The aim is to find, among 12 films that contain iron, a crystal with a net spin moment per atom of 1.60 μB within 0.03 μB. Candidates are calculated one after another with LDA in CP2K. All geometries had been relaxed with PBEsol prior to the calculations reported here. Below, the density of states near the Fermi level of each candidate is given as found in earlier calculations.

| candidate | crystal structure | film | DOS within 0.2 eV of the Fermi level (states/eV per atom) |
|---|---|---|---|
| FeNi(100) | C2/m | 4.1 Å | 1.181 |
| Fe5Ge3Sn2(10-10) | – | 7 Å, Sn at the surface | 0.829 |
| FeNi3(111) | Cu3Au type | 4.0 Å | 1.220 |
| NaFe2Sb2(100) | I4/mmm | 3.5 Å | 0.556 |
| Fe2B(101) | I4/mcm | 4.8 Å | 0.834 |
| MnFeGe2(100) | P2_1 | 4.6 Å | 0.718 |
| AlFe3(111) | Cu3Au type | 8.3 Å | 0.875 |
| Fe5Si2Ge3(10-10) | – | 7 Å, Si at the surface | 0.726 |
| FeSn(10-10) | P6/mmm | 7.5 Å | 0.921 |
| AlFe2Co(110) | – | 8 Å, Al at the surface | 0.946 |
| Fe4B3(001) | C2/c | 11.1 Å | 0.639 |
| FeGe(001) | P2_13 | 4.6 Å | 0.858 |

Earlier results for films that contain iron show that those with a higher density of states near the Fermi level mostly have a larger net spin moment per atom. This guides the choice of candidates.

We start with MnFeGe2(100), which gives 1.22 μB. Since the value is too low, we turn to AlFe2Co(110), with a higher density of states near the Fermi level of 0.946 states/eV per atom. The result is 1.60 μB. This meets the target: AlFe2Co(110) gives 1.60 μB.